Selection among crystals that contain gallium by band gap

Calculations with rSCAN in GPAW are carried out on 10 crystals that contain gallium, one at a time, to find one with a band gap of 3.5 eV, within 0.1 eV. All calculations were performed on structures that had been relaxed beforehand with PBEsol.

The mean atomic mass is already known for each candidate and is listed in the following table.

```
candidate     structure  mean atomic mass (u)
Ga2InAs3           C222                  79.8
GaAu4Pb              R3                 177.5
GaIn3N4           P-43m                  58.8
AlGaO3              R3c                  28.9
GaN         zinc blende                  41.9
AlGa2AsP2          P3m1                  50.5
GaIn5As3P3           Cm                  80.1
AlGa2BN4          P-42m                  29.2
Ga2BAs3          Cmc2_1                  62.5
LaGaCd            P-6m2                 107.0
```

Earlier results for crystals that contain gallium show that those with a higher mean atomic mass mostly have a smaller band gap. This relation is used to guide the choice of candidates. Starting with GaIn3N4, the result obtained is 0.3 eV. Being below the target, this result points to a crystal with a lower mean atomic mass. AlGa2BN4, whose mean atomic mass is 29.2 u, gives 3.5 eV. With this result the search is complete after two runs. The crystal matches 3.5 eV within the tolerance.